The aim is to find, among 12 point defects in crystals that contain molybdenum, one with a defect formation energy of 5.409 eV to within 0.200 eV. Candidates are calculated one after another using PBEsol in VASP 6.6.1. Earlier calculations give the maximum shift of a host atom of each candidate, as listed below.

```
candidate    crystal structure                                             defect  max. shift of a host atom (Å)
MoSi4C5                    R3m          C vacancy (site 4 of 5), cell of 39 atoms                          0.053
MoAs                  P6_3/mmc         Mo vacancy (site 1 of 2), cell of 31 atoms                          0.094
Nb3MoCN2                  I4mm         Nb vacancy (5-fold site), cell of 34 atoms                          0.104
WMoSi4                  P2_1/m                        W vacancy, cell of 23 atoms                          0.081
MoSi3C4                   P3m1         Si vacancy (site 1 of 3), cell of 31 atoms                          0.245
TiTaAl12Mo2             I4/mmm                Ta-on-Mo antisite, cell of 32 atoms                          0.019
Zr3MoC4                   R-3m  Mo-on-Zr antisite (site 1 of 2), cell of 32 atoms                          0.209
MgAlMo4                   C2/m                Al-on-Mg antisite, cell of 36 atoms                          0.064
WMo2Si6                   C222                 W-on-Mo antisite, cell of 36 atoms                          0.008
TiNbRuMo                 F-43m                Ru-on-Ti antisite, cell of 32 atoms                          0.033
TiNbMoSi6                   P2                Ti-on-Nb antisite, cell of 36 atoms                          0.034
Cd2MoSiO7                   Cm          O vacancy (site 4 of 5), cell of 32 atoms                          0.219
```

For point defects in crystals that contain molybdenum, earlier results indicate that the defect formation energy is mostly higher where the maximum shift of a host atom is larger. This trend guides the choice. For the first candidate, the Al-on-Mg antisite in MgAlMo4, the defect formation energy comes out as -1.451 eV. Too low a result leads to the Si vacancy in MoSi3C4, a candidate with a larger maximum shift of a host atom (0.245 Å). The calculation gives 5.276 eV. The result matches the target of 5.409 eV within the tolerance, so this is the crystal that was looked for.